Which pressure brings the mean nearest-neighbour distance of KH (rock salt) to 2.79 Å? We accept results within 0.01 Å. Each run is done with Quantum ESPRESSO 7.5 at the PBEsol level. Runs can be done at 0, 1.5, 3 and 6 GPa and nowhere else. Any answer has to come from one of these settings.

The first run, at 6 GPa, gives 2.57 Å. So far the result is too low. From physics, pressure usually brings the atoms closer together. The next setting is chosen on the side this points to. 1.5 GPa gives 2.71 Å. The last two runs suggest, by a straight line, a setting of about -1.1 GPa. The closest we can use is 0 GPa. It gives 2.79 Å. That is within the tolerance of the target. The search ends here.